Searching crystals that contain lead for a chosen Young's modulus

Among 8 crystals that contain lead, we looked for a crystal whose Young's modulus came to 67.9 GPa, to within 7.0 GPa, running optB88-vdW in VASP 6.6.1 for one candidate at a time.

From earlier calculations we already had the mean nearest-neighbour distance of each candidate, listed below.

\begin{tabular}{lrr}
\hline
candidate & structure & mean nearest-neighbour distance (Å) \\
\hline
Ba3PbO & Pm-3m & 2.9814 \\
Pb2TeSe & R-3m & 3.1507 \\
YPb3 & Cu3Au type & 3.4499 \\
PbTiO3 & cubic perovskite & 2.1378 \\
PbZrO3 & cubic perovskite & 2.2578 \\
Sr3PbO & Pm-3m & 2.7945 \\
Ca3PbO & Pm-3m & 2.6154 \\
HfPbO3 & cubic perovskite & 2.2386 \\
\hline
\end{tabular}

Earlier results for crystals that contain lead showed that those with a larger mean nearest-neighbour distance mostly had a lower Young's modulus. We used that to guide the choice.

1. The first candidate was Ca3PbO, and its Young's modulus came out as 111.6 GPa.
2. To bring the value down, the next pick had a larger mean nearest-neighbour distance. It was Sr3PbO, whose mean nearest-neighbour distance was 2.7945 Å, and the result was 88.0 GPa.
3. A straight line through the last two results put the target at a mean nearest-neighbour distance of about 2.9470 Å. Of the crystals left, Ba3PbO came nearest, with 2.9814 Å, and it gave 65.8 GPa.

That matched the target of 67.9 GPa, and the search ended after three runs.